At which share of B replaced by Al does the Debye temperature of BP (zinc blende) reach 709.96 K, within 30.00 K? Calculations with PBEsol in VASP are used to answer this question. Calculations are available only at the following settings: 0, 25, 50, 75 and 100 %.

At 75 %, the starting point, the calculation returns 608.89 K. Too low, then, though one run cannot tell which way to adjust. A second run at 100 % produces 534.54 K. On a linear estimate from the last two runs, the target lies near 41 %. The nearest setting on offer is 50 %, with a result of 700.81 K. With this result inside the tolerance, the search is complete after three runs.